## Finding the pressure at which HfTi3Si2Ge2 (Pm) reaches a chosen lattice parameter b

The aim here is a lattice parameter b of 3.687 Å for HfTi3Si2Ge2 (Pm), accurate to 0.002 Å, and the setting to vary is the pressure. All runs use PBEsol in Quantum ESPRESSO. The calculations are limited to a fixed set of settings, namely 0, 1.5, 3, 4.5 and 6 GPa, and no values in between are available.

At 0 GPa, the starting point, the result is 3.697 Å.

The value so far is too high. Since pressure usually shortens the lattice parameters, the next setting should lie on the side this indicates, and so we take 3 GPa, which gives 3.675 Å.

A linear estimate from the last two runs puts the target at roughly 1.4 GPa. The nearest setting is 1.5 GPa, which gives 3.686 Å.

The result is close enough to the target of 3.687 Å, and no further runs are needed.

Set out in sequence, the runs just described are as follows.

| pressure (GPa) | b (Å) |
|---|---|
| 0 | 3.697 |
| 3 | 3.675 |
| 1.5 | 3.686 |